Finding the pressure at which TiCu (WC type) reaches a target lattice parameter a

To find the pressure at which the lattice parameter a of TiCu (WC type) is 2.6122 Å, within 0.0040 Å, I ran a series of calculations with PBEsol in VASP. I should add that I can only run the calculations at 0, 2.5, 5, 7.5 and 10 GPa and at nothing in between.

My starting point was 0 GPa, and the result there was 2.6489 Å. The value so far was too high, and since pressure usually shortens the lattice parameters, the next setting had to lie on the side that corrects this. I chose 5 GPa, which gave 2.6102 Å. This run, at 5 GPa, gave 2.6102 Å, which is close enough to 2.6122 Å, and so two runs were enough. Exactly 2.6122 Å would lie at about 4.74 GPa, going by an interpolation between the runs.